The task is to determine the pressure that brings the mean nearest-neighbour distance of Zn2GeSbP (P4mm) to 2.6399 Å ± 0.0020 Å, by calculations with PBE in Quantum ESPRESSO. Results can be obtained at 0, 1.5, 3 and 6 GPa, but not at intermediate settings.

At 0 GPa, the starting point, the result is 2.6845 Å. It is established that pressure usually brings the atoms closer together. With the value so far too high, the search continues at 3 GPa. The result is 2.6594 Å. A linear estimate from the last two results puts the target near 5.3 GPa. The closest setting available, 6 GPa, gives 2.6395 Å. With the target at 2.6399 Å, the result falls within the tolerance. The search therefore stops.